The aim is to find the pressure at which the shear modulus of BN (wurtzite) equals 403.8 GPa to within 0.8 GPa. Calculations were performed with PBEsol in Quantum ESPRESSO. Within this data set, the setting takes the values 0, 2.5, 5, 7.5 and 10 GPa only.

A first run was made at 0 GPa. It gives 388.9 GPa. An end setting was used first and its value is too low. Only one side is left to search, and 2.5 GPa comes next, with 393.3 GPa. The last two results, connected by a straight line, meet the target at about 8.5 GPa. At 7.5 GPa, the closest available setting, the result is 401.4 GPa. From a straight line through the previous two runs, the target is expected at about 9.0 GPa. The next run was therefore made at 10 GPa and gives 405.4 GPa. The search ends without a setting within the tolerance. The target of 403.8 GPa falls between the results at 7.5 GPa and 10 GPa, which are neighbours. Of these, 10 GPa comes closest with 405.4 GPa. A linear estimate puts the target at about 9.0 GPa.

Table of all runs, in order of execution:

| pressure (GPa) | shear modulus (GPa) |
|---|---|
| 0 | 388.9 |
| 2.5 | 393.3 |
| 7.5 | 401.4 |
| 10 | 405.4 |